The task is to find a crystal with a surface energy of 0.409 J/m², within 0.070 J/m², among 13 films that contain indium. Calculations run one by one with PET-OMat-S+D3(BJ) in UPET 0.3.1.

Table of mean nearest-neighbour distances, one per candidate, from earlier calculations:

```json
[
  {"candidate": "AlGaIn3As5(010)", "crystal structure": "Cm", "film": "4.2 Å", "mean nearest-neighbour distance (Å)": 2.4902},
  {"candidate": "GaIn2SbAs2(010)", "crystal structure": "Cm", "film": "6.4 Å", "mean nearest-neighbour distance (Å)": 2.5720},
  {"candidate": "InAgAsI(11-20)", "crystal structure": "R3m", "film": "6.5 Å", "mean nearest-neighbour distance (Å)": 2.6394},
  {"candidate": "In3BiS6(010)", "crystal structure": "P2_1/m", "film": "3.9 Å", "mean nearest-neighbour distance (Å)": 2.4739},
  {"candidate": "In2GeTe(110)", "crystal structure": "I-42d", "film": "6.8 Å", "mean nearest-neighbour distance (Å)": 2.7275},
  {"candidate": "Y2Sc2InN5(100)", "crystal structure": "C2/m", "film": "4.7 Å", "mean nearest-neighbour distance (Å)": 2.1079},
  {"candidate": "InCuSe2(110)", "crystal structure": "I-42d", "film": "8.3 Å", "mean nearest-neighbour distance (Å)": 2.4211},
  {"candidate": "Ga2In3Sb2As3(11-20)", "crystal structure": "R3m", "film": "6.5 Å", "mean nearest-neighbour distance (Å)": 2.6032},
  {"candidate": "Lu2In3N5(001)", "crystal structure": "Immm", "film": "8.3 Å", "mean nearest-neighbour distance (Å)": 2.2911},
  {"candidate": "GaInBiAs(11-20)", "crystal structure": "R3m", "film": "4.5 Å", "mean nearest-neighbour distance (Å)": 2.5698},
  {"candidate": "In4SbAs3(11-20)", "crystal structure": "P3m1", "film": "8.9 Å", "mean nearest-neighbour distance (Å)": 2.6647},
  {"candidate": "GaIn2P3(100)", "crystal structure": "I-4m2", "film": "6.1 Å", "mean nearest-neighbour distance (Å)": 2.4617},
  {"candidate": "GaInSb2(11-20)", "crystal structure": "R3m", "film": "8.9 Å", "mean nearest-neighbour distance (Å)": 2.7082}
]
```

Known trend for films that contain indium: as mean nearest-neighbour distance rises, surface energy mostly falls. The choice of candidates follows this.

The search starts with GaIn2P3(100), which gives 0.889 J/m². Too high. So the next pick has a larger mean nearest-neighbour distance. GaInBiAs(11-20), with 2.5698 Å, gives 0.487 J/m². Drawing a straight line through the last two results gives a mean nearest-neighbour distance of about 2.5908 Å. Ga2In3Sb2As3(11-20), at 2.6032 Å, is the nearest candidate left. Its result is 0.617 J/m². The result for Ga2In3Sb2As3(11-20) moved away from the target, against the rule of thumb. The mean nearest-neighbour distance is not all that counts. The search goes on. The next candidate, InAgAsI(11-20), has a larger mean nearest-neighbour distance (2.6394 Å), as the last result was too high. It gives 0.429 J/m². This is the crystal the search was for. The search ends.